We look for the strain along [001] under uniaxial stress that brings the minimum direct gap of SiO2 (Fd-3m) to 5.38 eV, to within 0.01 eV, with PBE+D3(BJ) calculations run in Quantum ESPRESSO. Runs can be done only at 0, +1.2, +2.4 and +3.6 %.

Starting point: 0 %, giving 5.41 eV.

Since the first run, at an extreme setting, came out too high, the search can only move in one direction. +1.2 % is next and yields 5.38 eV.

That meets the target 5.38 eV within the tolerance. Search complete after two runs.